Adjusting biaxial strain in the (001) plane to reach a set in-plane stress for YAlO3 (Imma)

Objective: an in-plane stress of −8.495 GPa ± 0.800 GPa for YAlO3 (Imma), reached by adjusting the biaxial strain in the (001) plane. Method: PBEsol, run in Quantum ESPRESSO. Runs can only be made at the following settings: -2, -1, +1 and +2 %.

The initial calculation is made at −1 % and returns −3.949 GPa.

Status: the value is too high. It is known that more stretching needs more tensile stress. Setting −2 % lies on the side this indicates, and its result is −8.285 GPa.

This agrees with the target within tolerance, which ends the search.